Selection from crystals of space group P6/mmm for a given density

Which of 11 crystals of space group P6/mmm has a density of 3.45 g/cm³, within 0.20 g/cm³? Density is calculated one candidate at a time with PBE in the unnamed code.

Each candidate with its known mean atomic mass:

```json
[
  {"candidate": "BeSi2Br", "mean atomic mass (u)": 36},
  {"candidate": "BiH4", "mean atomic mass (u)": 43},
  {"candidate": "Ru4Si3", "mean atomic mass (u)": 70},
  {"candidate": "Li2Sn", "mean atomic mass (u)": 44},
  {"candidate": "Be2Pd", "mean atomic mass (u)": 41},
  {"candidate": "Na2PS", "mean atomic mass (u)": 27},
  {"candidate": "Si2Bi2S", "mean atomic mass (u)": 101},
  {"candidate": "Y3Zr2F", "mean atomic mass (u)": 78},
  {"candidate": "W2Cl3", "mean atomic mass (u)": 95},
  {"candidate": "InW4", "mean atomic mass (u)": 170},
  {"candidate": "Ga2GeO2", "mean atomic mass (u)": 49}
]
```

The choice is guided by earlier results for crystals of space group P6/mmm: where the mean atomic mass is higher, the density is mostly higher.

The first candidate, Na2PS, gives 1.99 g/cm³. That is too low, so the next candidate has a higher mean atomic mass: Li2Sn, with 44 u. It gives 3.89 g/cm³. Linear estimate from the last two results: mean atomic mass about 40 u. Closest remaining is Be2Pd, at 41 u, giving 6.59 g/cm³. With Be2Pd the result moved away from the target. So mean atomic mass is not all that counts, and the search continues. To bring the result down, BeSi2Br was tried, having a lower mean atomic mass of 36 u. It gives 3.42 g/cm³. It is within tolerance, so this is the crystal sought.